Which of 14 crystals that contain antimony has a density of states near the Fermi level of 0.26 states/eV per atom, within 0.03 states/eV per atom? The density of states near the Fermi level is calculated for one candidate at a time with r2SCAN in the unnamed code.

Before choosing, we collect what is already known. Earlier calculations provide the mean nearest-neighbour distance for each candidate:

```
candidate   structure  mean nearest-neighbour distance (Å)
GaAlSb2        P4/mmm                                 2.85
InSbTe4          Cmmm                                 2.94
SbPO4            Cmmm                                 1.79
LaZnSbS        P4/nmm                                 2.79
SrCu2Sb2        P-3m1                                 2.73
Ca2AgAuSb4      P-4m2                                 3.02
Sr2NbSbO6        Pmm2                                 2.04
LaAl2Sb2        P-3m1                                 2.85
AlSb4As3P2      I-4m2                                 2.63
Tl4Bi3Sb       I4/mmm                                 3.39
La2Sb          I4/mmm                                 3.33
GaBSb2           P3m1                                 2.41
GaIn2BSb4          Pm                                 2.53
NaCu4Sb2         R-3m                                 2.65
```

The choice is guided by earlier results for crystals that contain antimony. In these, the crystals with a larger mean nearest-neighbour distance mostly also have a higher density of states near the Fermi level.

Starting with La2Sb, we obtain 1.22 states/eV per atom. This is too high, so the next candidate should have a smaller mean nearest-neighbour distance. We take Sr2NbSbO6, whose mean nearest-neighbour distance is 2.04 Å. It gives 0.26 states/eV per atom. No further crystals need to be checked, because this result is within the tolerance. This crystal is the one that was looked for.